Selection by elastic constant C13 among crystals that contain cadmium

Among 13 crystals that contain cadmium, one with an elastic constant C13 of 34.9 GPa, within 2.0 GPa, is sought. Candidates are calculated one at a time with PET-MAD-S 1.6 in UPET.

For each candidate, the mean nearest-neighbour distance from earlier calculations is as follows.

```
candidate   structure  mean nearest-neighbour distance (Å)
K4CdAs2          R-3m                               2.9941
Cd5Hg3SeS7       P3m1                               2.5593
CdSnTeS        P4/mmm                               2.8842
Zn4CdTe2S3        R3m                               2.4092
Li4Cd2CS2      P4/mmm                               2.3022
Sr4CdHgGe2       R-3m                               3.3763
Cd5Te4Se          I-4                               2.7560
Mg2ZnCdS4       I-42m                               2.3946
Y3GaCdS7         P6_3                               2.5119
Cd2HgSeS2       I-4m2                               2.5737
Cd2HgTe3         P3m1                               2.8383
ZnCd2N2        I4/mmm                               2.0591
Cd2SiGeN4        P3m1                               1.8769
```

In earlier results for crystals that contain cadmium, the elastic constant C13 is mostly lower where the mean nearest-neighbour distance is larger. Candidates are chosen accordingly. The first candidate is CdSnTeS, with an elastic constant C13 of 27.7 GPa. Since the value is too low, the search moves to a smaller mean nearest-neighbour distance: Cd5Te4Se (2.7560 Å), giving 34.4 GPa. The value falls inside the tolerance, so the search stops with this crystal.